### A wanted formation energy among crystals that contain phosphorus

Which of 11 crystals that contain phosphorus has a formation energy of -0.69 eV/atom, within 0.03 eV/atom? This is found by calculations with PBE in VASP, one candidate at a time. The volume per atom of each candidate is known from earlier calculations. The values are listed below.

| candidate | structure | volume per atom (Å³) |
|---|---|---|
| Al2GaInP4 | P-4m2 | 22.13 |
| V3PC | Cmcm | 11.36 |
| PbSb2P2I2 | R3m | 29.25 |
| Al3In5P4N4 | P3m1 | 18.86 |
| In3AsP2 | C222 | 27.45 |
| Mn2SbP4 | Pnma | 14.99 |
| Ga4In2As5P | Pm | 25.12 |
| VBi6P4 | P6_3mc | 30.11 |
| SmV4P2 | P4_2/mnm | 15.34 |
| TaNb3P4 | Cmmm | 16.27 |
| ZnSiAsP | R3m | 20.98 |

Earlier results for crystals that contain phosphorus show that those with a larger volume per atom mostly have a higher formation energy. This is used to guide the choice.

The first choice is In3AsP2, with a result of -0.23 eV/atom. The result is too high. A smaller volume per atom is therefore sought. Al3In5P4N4 is chosen (18.86 Å³), and it gives -0.15 eV/atom. The result for Al3In5P4N4 moved away from the target. This goes against the rule of thumb. So the volume per atom is not all that counts. The search is continued. To bring the result down, we look for a crystal with a smaller volume per atom. V3PC, at 11.36 Å³, gives -0.71 eV/atom. The target of -0.69 eV/atom is met by this crystal. The search stops here.